Search among crystals of space group R3m for a target band gap

Task: find which of 17 crystals of space group R3m has a band gap of 1.636 eV, within 0.080 eV. The band gap is calculated for one candidate at a time with AM05 in Quantum ESPRESSO. Structures used here come from an earlier relaxation with PBEsol. The table below gives the mean atomic mass of every candidate, known in advance.

```
candidate      mean atomic mass (u)
Zn5Se4S                       67.48
TiGeSn2O8                     40.49
Si3Ge                         39.22
Ga2In5Sb7                    111.85
Cd5Se4S                       91.00
Cs2CdPbBr3Cl3                 93.15
Si3Ge4Pb2C                    80.12
InGaZnO4                      44.85
Si9Ge                         32.54
K2TaNbO6                      44.80
BeCd4Te5                     109.67
Hg5Se4S                      135.09
Ta5AlSiC3                     99.59
BaZrPI                        96.61
GeSn3O8                       46.40
MgZnSe2                       61.91
CoNiPt2                      126.95
```

Guiding rule, from earlier results for crystals of space group R3m: the mean atomic mass and the band gap mostly move in opposite directions, so a higher mean atomic mass points to a smaller band gap.

Run 1: TiGeSn2O8, 2.521 eV.

Too high. Moving to a higher mean atomic mass, Si3Ge4Pb2C (80.12 u) is calculated and yields 0.000 eV.

Linear estimate from the last two points: mean atomic mass about 54.40 u. The closest remaining candidate is MgZnSe2, at 61.91 u, which yields 1.618 eV.

The value agrees with 1.636 eV within tolerance, which identifies this crystal as the one being searched for.